The electron affinity of ZnCd3Se3S (Cm) and the thickness of a film with (010) faces needed to hit the target

The question was what thickness of a film with (010) faces brings the electron affinity of ZnCd3Se3S (Cm) to 4.0 eV, give or take 0.1 eV. I searched for the answer with PBEsol in Quantum ESPRESSO. Runs are possible only at 4.2, 6.2, 8.3 and 10.4 Å.

I started at 4.2 Å and got 3.7 eV. The value from my first run was too low, and that run had used the last setting available in that direction. That left one side only, so I tried 8.3 Å and got 4.2 eV. With 4.2 Å and 8.3 Å on either side of the target, the next run was at 6.2 Å. It gave 4.0 eV. Close enough to the target, so I stopped here.